Looking for the pressure that gives MgF2 (rutile) the wanted band gap

This search looks for the pressure that brings the band gap of MgF2 (rutile) to 7.283 eV (tolerance 0.020 eV). Calculations use PBE+D3(BJ) in GPAW. The available settings are limited to 0, 2, 4 and 6 GPa, and the answer must be sought among these.

The first run, at 0 GPa, gives 7.029 eV. First run was at the edge of the available settings, and the value fell short. That leaves only settings on one side to try. Running 4 GPa next: 7.277 eV. This falls within the tolerance of the target, and the search ends after two runs.